Goal: find the biaxial strain in the (001) plane that brings the mean nearest-neighbour distance of W (bcc) to 2.7298 Å, give or take 0.0020 Å. Method: spline MEAM, code: LAMMPS. The setup allows runs at -3, -2, -1 and 0 % and at nothing in between.

We start at 0 % and get 2.7611 Å. Our last value was too high, and since stretching a crystal usually moves its atoms apart, we know where to look next. The run at −2 % gives 2.7396 Å. Drawing a straight line through the last two points puts the target near −2.9 %. So we go to −3 %, which gives 2.7301 Å. That is close enough to 2.7298 Å to count, so the search ends after three runs.